**Target mean nearest-neighbour distance for TaN (WC type): scan of share of N replaced by C**

The mean nearest-neighbour distance of TaN (WC type) is to reach 2.251 Å within 0.002 Å. The share of N replaced by C needed is found by calculations with MACE-MPA-0 in MACE. The available settings are limited to 0, 33.3, 66.7 and 100 %.

The first run, at 33.3 %, gives 2.230 Å. Too low. One run does not show which way to go, so a second run at 0 %: 2.226 Å. That step moved away from the target. At 66.7 %, on the other side, the result is 2.252 Å. The search is complete after three runs, as this result lies within tolerance.